# Finding the biaxial strain in the (001) plane that gives BeSO4 (I-4) a wanted in-plane stress

At which biaxial strain in the (001) plane does BeSO4 (I-4) have an in-plane stress of 0.4 GPa, within 0.1 GPa? We answer this question with LDA calculations in VASP. We can only run the calculations at -2, -1, +1 and +2 %.

The first run, at -2 %, gives -0.9 GPa. The current value is too low, and more stretching needs more tensile stress. The next setting is therefore -1 %. It returns -0.4 GPa. From a linear estimate based on the last two runs, we expect the target near +0.6 %. We run at +1 %, the closest available setting, and obtain 0.4 GPa. The search stops here, with three runs in total, because this value matches 0.4 GPa closely enough.